We look for the biaxial strain in the (010) plane that gives Fe3Ni5Pt4 (Amm2) a density of 13.120 g/cm³, to within 0.040 g/cm³. Each run is a PET-OMat-S calculation in UPET 0.3.1. Each run must use one of the listed settings. These are 0, +1.5, +3 and +4.5 %.

We start at 0 %. The result is 13.360 g/cm³.
Our value is too high. Because stretching a crystal usually lowers its density, the search moves toward +3 %. That run gives 12.862 g/cm³.
Next comes a linear estimate. The last two runs point to about +1.4 %. At +1.5 %, the closest setting, the result is 13.113 g/cm³.
That is close enough to 13.120 g/cm³. The search stops after three runs.